**Searching films with (100) faces for a wanted ionisation energy**

The task: find, among 11 films with (100) faces, one with an ionisation energy of 4.72 eV, to within 0.10 eV. Each candidate is calculated separately with PBEsol in VASP 6.6.1. Each candidate's band gap has been calculated before. The values are listed below.

\begin{tabular}{lrrr}
\hline
candidate & crystal structure & film & band gap (eV) \\
\hline
TiGeO4(100) & I-4m2 & 5.6 Å & 2.27 \\
KLaHf2O6(100) & I-42m & 8.5 Å & 3.67 \\
Ga2PN(100) & Pmn2\_1 & 3.5 Å & 2.61 \\
Mg3Br4F2(100) & I4/mmm & 11.6 Å & 3.43 \\
Pb4TeSe2S(100) & I4/mmm & 15.4 Å & 0.30 \\
Pb4TeSeS2(100) & C2/m & 7.0 Å & 0.37 \\
In2PN(100) & Pmn2\_1 & 7.6 Å & 0.85 \\
SnO2(100) & P4\_2/mnm & 11.9 Å & 1.44 \\
Si3Sn(100) & Pmma & 5.9 Å, H-capped & 1.17 \\
LiInO2(100) & I4\_1/amd & 8.7 Å & 1.92 \\
Zn3CdHgSe5(100) & Imm2 & 8.2 Å & 1.18 \\
\hline
\end{tabular}

In films with (100) faces, band gap and ionisation energy mostly rise together: a larger band gap goes with a higher ionisation energy. Earlier results show this, and we use it here.

The first candidate is LiInO2(100). Its ionisation energy comes out at 5.57 eV. Above the target. Next candidate: Si3Sn(100), with a smaller band gap of 1.17 eV. Result: 4.76 eV. So this is the crystal we were looking for.